The aim is to find the biaxial strain in the (111) plane at which Pd (fcc) has a volume per atom of 14.80 Å³, to within 0.02 Å³. Calculations use MEAM in LAMMPS. The available settings are -1.5, -0.75, 0, +0.75 and +1.5 %. No other settings can be run.

We start at 0 %. The result is 14.71 Å³. The current result is too low. It is known that stretching a crystal usually gives it more volume. This points to +1.5 %, which gives 14.92 Å³.

Drawing a straight line through the last two results gives about +0.64 %. At +0.75 %, the nearest setting, the result is 14.81 Å³. This lies within the tolerance. The search stops here, after three runs.